### Search over pressure for a wanted minimum direct gap of CdCu2SiSe2S2 (Fmm2)

Runs with PBEsol+D3 in SIESTA were made to find the pressure at which CdCu2SiSe2S2 (Fmm2) had a minimum direct gap of 0.98 eV, within 0.01 eV. Runs were possible only at the following settings: 0, 0.5, 1 and 2 GPa.

A first calculation was made at 0 GPa. The result was 0.93 eV.

A value that was too low came from the first run, which had used the setting at the end of the range. The search therefore continued with 1 GPa on the only side left, and this run gave 0.98 eV.

The result lay close enough to the target of 0.98 eV, so the search stopped here.